# Na2NbNO6 (R32): pressure required for a target minimum direct gap

Aim: find the pressure at which Na2NbNO6 (R32) has a minimum direct gap of 1.871 eV, within 0.020 eV. Calculations with PBEsol in Quantum ESPRESSO. Available settings for the runs: 0, 2.5, 5, 7.5 and 10 GPa. No other values can be run.

Starting at 0 GPa, the result is 2.153 eV. The starting setting was the end of the available range, and its value was too high. The search can move in one direction only. Next: 5 GPa, giving 1.940 eV. From a linear estimate through the last two points, the target lies at about 6.6 GPa. The nearest setting available is 7.5 GPa, which gives 1.877 eV. The target was 1.871 eV, and this result is within tolerance. Done.